# Which strain along [110] under uniaxial stress sets the mean nearest-neighbour distance of TiGa3 (I4/mmm) to a given value

For TiGa3 (I4/mmm), I searched for the strain along [110] under uniaxial stress that gives a mean nearest-neighbour distance of 2.6605 Å within 0.0040 Å, using PBE in VASP. The setting can only take the values -3, -2, -1 and 0 %.

Starting at -2 % gives 2.6351 Å. The last value is too low, and stretching a crystal usually moves its atoms apart. The next setting is therefore 0 %, with a result of 2.6889 Å.

A straight line through the last two runs hits the target at about -1.1 %. The nearest available setting is -1 %, which gives 2.6619 Å. That meets the target: -1 % gives 2.6619 Å, after three runs.